At which biaxial strain in the (001) plane does the volume per atom of Hf5TaN6 (Amm2) reach 11.8 Å³, within 0.1 Å³? We answer this with a series of PBE calculations in VASP. Because the runs could be performed only at -1.6, -0.8, 0, +0.8 and +1.6 %, the search for the wanted value is restricted to these settings.

A first calculation at 0 % gives 11.5 Å³. The value so far was too low. Because stretching a crystal usually gives it more volume, the next run used +0.8 %, which gave 11.6 Å³. Drawing a straight line through the last two results places the target near +2.40 %. The run at +1.6 %, the nearest possible setting, gives 11.8 Å³. The result falls within the tolerance, which ends the search after three runs.

Each run described in this section appears in the table below, arranged in the order in which it was made.

```
strain (%)  volume per atom (Å³)
0                           11.5
0.8                         11.6
1.6                         11.8
```